So we have 16 crystals of four elements to pick from. Target formation energy: -1.023 eV/atom, tolerance 0.090 eV/atom. Calculations are PBE in GPAW, one crystal at a time. First, the mean atomic mass. We already have it for all of them:

| candidate | mean atomic mass (u) |
|---|---|
| Zr2SiGeO8 (Pmmm) | 34 |
| MgZn5Hg2Te8 (P3m1) | 111 |
| ZrTiGe2O8 (P2) | 34 |
| CdCu2GeSe4 (I-42m) | 79 |
| Ta2Nb2WC5 (Imm2) | 79 |
| Sc2GeTe3Se (Imm2) | 89 |
| Sr4LiGaAs4 (Cm) | 73 |
| BaPd2SbP (P4mm) | 101 |
| Zr2ZnInPd (Cmmm) | 94 |
| MgIn2SnO6 (P-6m2) | 47 |
| SrCaPb2O6 (P4/mmm) | 64 |
| CsSnBr2Cl (P4/mmm) | 89 |
| MgZrAl2O6 (P4/mmm) | 27 |
| BaZrAu2Se4 (Imm2) | 117 |
| YAl3P3N (Cm) | 35 |
| Zn4Te2SeS (P4mm) | 78 |

In crystals of four elements, earlier results link the two. A higher mean atomic mass mostly means a higher formation energy. We let that steer the choice.

First candidate: Zn4Te2SeS. Result: -0.289 eV/atom. Above target. Next is MgIn2SnO6, whose mean atomic mass is lower, at 47 u. We get -1.641 eV/atom. Linear estimate: a mean atomic mass of about 61 u. Closest remaining: SrCaPb2O6, at 64 u. Value: -1.516 eV/atom. The value is too low, so we move to a higher mean atomic mass. We take Sr4LiGaAs4 (73 u) and get -0.989 eV/atom. That is close enough to -1.023 eV/atom. We are done after four runs.